Here we search for an effective electron mass of 0.341 mₑ, within 0.010 mₑ, among 10 crystals that contain beryllium. Candidates are calculated one at a time with PBEsol in VASP 6.6.1.

From earlier calculations we already know the minimum direct gap of every candidate. Here they are:

| candidate | minimum direct gap (eV) |
|---|---|
| Be2HgTe2Se (Imm2) | 0.944 |
| KBe2BCl2O3 (R32) | 5.704 |
| K4BeAs2 (R-3m) | 0.949 |
| ZnBeS2 (P-6m2) | 2.052 |
| BeSiN2 (I-42d) | 3.413 |
| Be3CdF8 (C2/m) | 5.194 |
| Zn3Be2SeS4 (R3m) | 2.708 |
| MgZn2BeS4 (R3m) | 2.649 |
| Zn2BeSeS2 (Imm2) | 2.553 |
| BeTe (zinc blende) | 3.588 |

Earlier results for crystals that contain beryllium show that those with a larger minimum direct gap mostly have a larger effective electron mass. We use this to guide the choice. The first candidate is ZnBeS2, and its effective electron mass comes out as 0.257 mₑ. The result is below the target. We therefore pick a crystal with a larger minimum direct gap, Zn3Be2SeS4 (2.708 eV), and get 0.216 mₑ. With Zn3Be2SeS4, the result moved the wrong way. The rule of thumb does not always hold, so other things besides the minimum direct gap matter. The search continues. We need a higher result, which points to a larger minimum direct gap. BeTe, with 3.588 eV, gives 0.344 mₑ. That is close enough to the target of 0.341 mₑ, so the search ends with this crystal after three runs.